# Among crystals that contain tellurium: which crystal has the band gap we need

Our candidates are 12 crystals that contain tellurium. The goal is a band gap of 0.609 eV, within 0.100 eV. Each calculation uses HSEsol in VASP 6.6.1 and covers one crystal. Before these calculations, the structures had been relaxed with PBEsol. We do not need to calculate the mean atomic mass. It is known for all candidates:

| candidate | mean atomic mass (u) |
|---|---|
| NaAlTe2 (I4/mcm) | 76.3 |
| Ag2Te (P2_1/c) | 114.4 |
| GaIn2TlTe6 (P-6m2) | 126.9 |
| MgHgTeSe (P3m1) | 107.9 |
| Cs4SnTeS3 (Imm2) | 97.1 |
| GeAs2Te2S2 (Cm) | 77.4 |
| MgHgTeSe (R3m) | 107.9 |
| GeSnTe4 (I-4) | 117.0 |
| Pb2TeS (Pm) | 143.5 |
| BeTe (zinc blende) | 68.3 |
| Hg2TeSe (R3m) | 151.9 |
| In6TeO12 (R-3) | 53.1 |

Earlier results give us a rule of thumb for crystals that contain tellurium. When the mean atomic mass is higher, the band gap is mostly smaller. This guides which candidate we try. Our first calculation is for Hg2TeSe. It gives 0.000 eV. That is too low. So next we pick a crystal with a lower mean atomic mass: GaIn2TlTe6, at 126.9 u. It gives 0.000 eV. Too low. The next candidate should have a lower mean atomic mass. We choose MgHgTeSe (P3m1), whose mean atomic mass is 107.9 u, and get 0.623 eV. That is close enough to 0.609 eV. This crystal is the one we wanted.